The task: find the share of In replaced by Al at which GaInP2 (Cm) has an effective hole mass of 0.28 mₑ, give or take 0.01 mₑ. Calculations with r2SCAN, run in VASP, will answer it. Keep in mind that runs can only be done at the following settings: 0, 33.3, 66.7 and 100 %.

To begin, a run at 33.3 % yields 0.25 mₑ. The value is too low. To learn which way to move, we need a second point, so we run at 0 % and get 0.21 mₑ. Next, we draw a straight line through the last two points. It meets the target near 58 %, so we run at 66.7 %, the closest setting, and get 0.30 mₑ. No setting gives a result within the tolerance. The two neighbours 33.3 % and 66.7 % have results on either side of the target of 0.28 mₑ, and 66.7 % is the closer of them with 0.30 mₑ. A straight line between the two results would meet the target at about 53 %.